We look for the biaxial strain in the (010) plane at which the volume per atom of Sn2SeS (Pmn2_1) equals 26.687 Å³, allowing a tolerance of 0.080 Å³. The answer comes from calculations with rev-vdW-DF2 in Quantum ESPRESSO. The data set covers the settings -2, -1, 0, +1 and +2 % and no others.

The search starts at 0 %, and the value there is 26.139 Å³. The value so far is too low. Since stretching a crystal usually gives it more volume, the next setting to try is +2 %, which gives 26.905 Å³.

A straight line through the last two runs reaches the target at about +1.4 %. The nearest available setting is +1 %, which gives 26.519 Å³. For this case no setting is good enough. The target of 26.687 Å³ lies between the results for +1 % and +2 %, neighbours in the list of settings, and both miss it by more than the tolerance. +1 % comes closest, at 26.519 Å³, and a straight line through the two results meets the target at about +1.4 %.